**Finding the pressure at which CdO (CsCl type) reaches a target density**

The question is at which pressure the density of CdO (CsCl type) reaches 8.88 g/cm³, within 0.03 g/cm³. This can be answered with calculations using PET-OMAD-S in UPET. Runs can be set up at 0, 3, 6 and 12 GPa, but not at any setting other than these.

The first run, at 12 GPa, gives 9.49 g/cm³. The value so far is too high. Since pressure raises the density, the next setting to try is 6 GPa, which gives 9.20 g/cm³.

Drawing a straight line through the last two points puts the target near -0.6 GPa. I used 0 GPa, the closest available setting, and got 8.88 g/cm³. That is within the tolerance, so 0 GPa is the answer, with a value of 8.88 g/cm³. The search took three runs.